## Looking through crystals that contain phosphorus for a set value of formation energy

This search goes through 9 crystals that contain phosphorus one at a time, calculating the formation energy with PBEsol in VASP, until one reaches −0.209 eV/atom within 0.030 eV/atom. Values of volume per atom already calculated for the candidates:

| candidate | volume per atom (Å³) |
|---|---|
| Ga2InSb2P (I-4m2) | 27.36 |
| Ga2In2SbP3 (Pm) | 24.50 |
| In4BiSb2P (Pmm2) | 32.86 |
| Al3Ga3AsP5 (Cm) | 20.69 |
| LiHgPO4 (Pnma) | 12.08 |
| In5Sb3P2 (R3m) | 30.79 |
| MoP (Pnma) | 14.17 |
| Hg2PF (R3m) | 23.16 |
| YPt2SnP (P4/nmm) | 19.16 |

Earlier results for crystals that contain phosphorus show that those with a larger volume per atom mostly have a higher formation energy, which guides the choice here. Starting with Al3Ga3AsP5: −0.464 eV/atom. Below target, hence a candidate with a larger volume per atom: Ga2In2SbP3, with 24.50 Å³, giving −0.196 eV/atom. This crystal is the one sought, and the search ends.